Target: a density of 6.889 g/cm³, within 0.200 g/cm³. Candidates: 13 crystals of four elements. Each is calculated with r2SCAN in VASP, one at a time. We already have the mean atomic mass for every candidate, as follows.

| candidate | structure | mean atomic mass (u) |
|---|---|---|
| ScTaN2O | Cmmm | 54 |
| Sr2PtSeO6 | C2/m | 55 |
| Zn6Te4SeS | C222 | 84 |
| InCuAu2Sn4 | P2/m | 131 |
| Al5BP2N4 | P3m1 | 22 |
| ZrTi2MoN4 | R3m | 42 |
| AlRu2BiO6 | R3 | 53 |
| BaSrHf2O6 | Fm-3m | 68 |
| Zn2PdPtO4 | R-3m | 62 |
| La2LuTaO7 | Cmmm | 68 |
| Mg4Hg2SeS5 | P3m1 | 61 |
| Mg2TiGeO6 | R3 | 27 |
| KBaTa2O6 | Fm-3m | 63 |

In earlier results for crystals of four elements, mean atomic mass and density mostly rise together. We pick candidates with this in mind. BaSrHf2O6 is calculated first. The density is 7.959 g/cm³. This is too high. A crystal with a lower mean atomic mass is next: AlRu2BiO6, with 53 u. It gives 7.840 g/cm³. Too high. Next is ZrTi2MoN4, whose mean atomic mass is lower at 42 u. The result is 6.836 g/cm³. That is within the tolerance, so this crystal is the one sought. The search took three runs.